Dependence of the mean nearest-neighbour distance of TaNbPdSe6 (single layer) on biaxial strain in its plane

Problem: find the biaxial strain in its plane at which the mean nearest-neighbour distance of TaNbPdSe6 (single layer) reaches 2.5603 Å within 0.0020 Å. The mean nearest-neighbour distance is calculated with PET-OMat-S in UPET. The set of permitted settings is restricted to 0, +1.2, +2.4 and +4.8 %.

Starting at 0 %, the result is 2.5452 Å. It is known that stretching a crystal usually moves its atoms apart. With the present value too low, the next run uses +1.2 % and gives 2.5532 Å. A straight line through the last two runs reaches the target at about +2.3 %. The nearest available setting is +2.4 %, which gives 2.5616 Å. The result lies within the tolerance, so the search ends here.